## Finding the pressure that gives LiO (P6_3/mmc) a chosen mean nearest-neighbour distance

For LiO (P6_3/mmc), the question is which pressure brings the mean nearest-neighbour distance to 1.793 Å within 0.001 Å. Calculations with PBE in VASP were used to find out. The calculations were limited to the settings 0, 1.5, 3, 4.5 and 6 GPa. Any answer therefore refers to one of these values rather than to a point in between.

The first run, at 6 GPa, gives 1.780 Å. It is known that pressure usually brings the atoms closer together. As the result up to this point was too low, this pointed towards 4.5 GPa, which gave 1.787 Å. A linear estimate from the last two runs puts the target at roughly 3.2 GPa, so the next run was at 3 GPa, the closest setting available. It gives 1.793 Å. This is within the tolerance, so the search ended here.